# Tuning the lattice parameter c of Hf5CN4 (I4/m) by share of N replaced by P

The lattice parameter c of Hf5CN4 (I4/m) is to be brought to 5.04 Å, within 0.03 Å, by choosing the share of N replaced by P. The calculations use VASP with PBE. Calculations can be done at 0, 25, 50, 75 and 100 % and at no other setting.

The search begins at 100 %, with a result of 5.14 Å. A value that is too high at the outermost setting leaves a single direction open. The search therefore continues with 50 % and obtains 4.92 Å. By a linear estimate from the last two runs, the target lies at about 77 %. The next run is at 75 %, the nearest available setting, and gives 5.03 Å. This is within the tolerance, and the search ends.

Every run described above is included in the table below, which keeps the order in which the runs were made.

```
share replaced (%)  c (Å)
100                  5.14
50                   4.92
75                   5.03
```